Finding the pressure that gives La2PdO4 (I4/mmm) a chosen mean nearest-neighbour distance

At what pressure does the mean nearest-neighbour distance of La2PdO4 (I4/mmm) reach 2.219 Å, within 0.001 Å? Calculations with r2SCAN in VASP answer this. Only 0, 2, 4, 6 and 8 GPa are open to calculation.

At 0 GPa, the result is 2.234 Å. Current value: too high. Because pressure usually brings the atoms closer together, we move to 2 GPa. Result: 2.226 Å.

A linear estimate from the last two points gives about 3.8 GPa. We run the closest available setting, 4 GPa, and get 2.219 Å. Close enough to the target of 2.219 Å. The search ends after three runs.

The following table gathers the runs above in the order made.

| pressure (GPa) | mean nearest-neighbour distance (Å) |
|---|---|
| 0 | 2.234 |
| 2 | 2.226 |
| 4 | 2.219 |